### MoSiC2 (P6_3mc): the biaxial strain in the (0001) plane at which a target strain normal to the plane is reached

The strain normal to the plane of MoSiC2 (P6_3mc) is to be brought to -0.46 %, within 0.10 %, by choice of the biaxial strain in the (0001) plane. Runs at several settings are calculated with PW91 in VASP. The runs are restricted to -2, -1, +1 and +2 %.

The first run is made at -2 %, and 1.07 % is obtained. Because a crystal that is stretched in a plane usually gets thinner across it, a value that is too high indicates on which side the next setting should lie. The setting +1 % was taken and yielded -0.52 %. The target of -0.46 % is reached within the tolerance. No further settings were tried. Between the runs, interpolation gives about +0.89 % for exactly -0.46 %.